### A worked example: setting the lattice parameter a of Ba2SnPbO6 (P4/mmm) through the pressure

In this example we ask at which pressure the lattice parameter a of Ba2SnPbO6 (P4/mmm) reaches 4.123 Å, within 0.005 Å. We answer the question with calculations using PBEsol in Quantum ESPRESSO. It should be kept in mind that runs are possible at 0, 2.5, 5 and 10 GPa and at no other settings.

To begin with, we try 5 GPa, and the result is 4.162 Å.

The value so far is too high. We know that pressure usually shortens the lattice parameters, so the next setting to try is 10 GPa. It gives 4.121 Å.

This is within the tolerance of the target, so the search ends here after two runs.